# Share of F replaced by Cl as a means of setting the volume per atom of LiF (rock salt)

The aim here is to find the share of F replaced by Cl for which LiF (rock salt) has a volume per atom of 14.416 Å³, within 0.400 Å³, using r2SCAN+D3(BJ)-ATM calculations in the unnamed plane-wave code. Runs are limited to 0, 25, 50, 75 and 100 %, and no intermediate settings are available.

Starting at 100 %, we obtain 16.328 Å³. At the extreme setting used first, the value was too high. Settings on one side are therefore the only ones left, and 75 % was tried next. It gave 14.579 Å³. With this, the target of 14.416 Å³ is met within the tolerance, and the search stops here.